Which pressure brings the volume per atom of ZrN (rock salt) to 10.26 Å³ within 0.09 Å³? Runs with r2SCAN in the unnamed plane-wave code answer this. The available settings are 0, 4.2, 9, 18, 50 and 60 GPa. No other settings can be run.

We start at 0 GPa. The result is 12.06 Å³.
Because pressure lowers the volume per atom, a result that is too high calls for a move toward 4.2 GPa. That run gives 11.87 Å³.
The linear estimate is about 39.8 GPa. We use 50 GPa, the nearest setting, and obtain 10.47 Å³.
From the last two runs, a straight line hits the target at roughly 56.9 GPa. At 60 GPa, the closest setting, the result is 10.25 Å³.
The result meets the tolerance. We stop here.